Our target is a Debye temperature of 170.89 K, with a tolerance of 7.00 K. The candidates are 9 crystals that contain cadmium. We compute their Debye temperatures one by one with PBE in Quantum ESPRESSO 7.5. The table below gives the known mean atomic mass of every candidate.

| candidate | structure | mean atomic mass (u) |
|---|---|---|
| MgZnCdS3 | P3m1 | 49.7 |
| Cd3PbF8 | Pm-3m | 58.0 |
| ZnIn4CdO8 | F-43m | 54.6 |
| Cs2CdF4 | I4/mmm | 64.9 |
| ZrCdO3 | R32 | 50.3 |
| CdO | zinc blende | 64.2 |
| Sc2CdO4 | spinel | 38.0 |
| Mg2ZnCdS4 | I-42m | 44.3 |
| LiCd3 | Cu3Au type | 86.0 |

For crystals that contain cadmium, earlier results link the mean atomic mass to the Debye temperature. A higher mean atomic mass mostly comes with a lower Debye temperature. The search follows this trend.

Step 1: calculate ZrCdO3. The result is 348.74 K.

Too high. Next comes Cs2CdF4, with a higher mean atomic mass of 64.9 u. It yields 194.18 K.

The result exceeds the target. The next candidate should have a higher mean atomic mass. We take LiCd3, whose mean atomic mass is 86.0 u, and obtain 167.32 K.

The result agrees with the target 170.89 K within the tolerance. The search ends with this crystal after three runs.